Runs with PBEsol in the unnamed code search for the pressure that brings the lattice parameter c of Ti2NiPdSi4 (Pm) to 6.216 Å, within 0.004 Å. At 0, 1.5, 3 and 4.5 GPa a run is possible, and at no other setting.

Run one: 0 GPa, giving 6.306 Å.

Current value: too high. It is known that pressure usually shortens the lattice parameters. Accordingly, 3 GPa comes next and gives 6.245 Å.

A straight line through the last two runs reaches the target near 4.4 GPa. The nearest available setting is 4.5 GPa, which gives 6.217 Å.

Close enough to 6.216 Å. The search stops after three runs.